**Tuning the density of ZrHfMo2N4 (Pmm2) by biaxial strain in the (001) plane**

Looking for the biaxial strain in the (001) plane that gives ZrHfMo2N4 (Pmm2) a density of 10.20 g/cm³ (within 0.03 g/cm³). Using r2SCAN in VASP. The available settings are -2, -1, 0, +1 and +2 %. Nothing in between can be run.

Run 1, at 0 %, gives 9.90 g/cm³. The result is too low. From physics, stretching a crystal usually lowers its density. So the search goes to -1 %. It gives 10.04 g/cm³. A line through the last two points hits the target near -2.1 %. Closest option is -2 %. Got 10.18 g/cm³. Target met. -2 % gives 10.18 g/cm³. Total: three runs.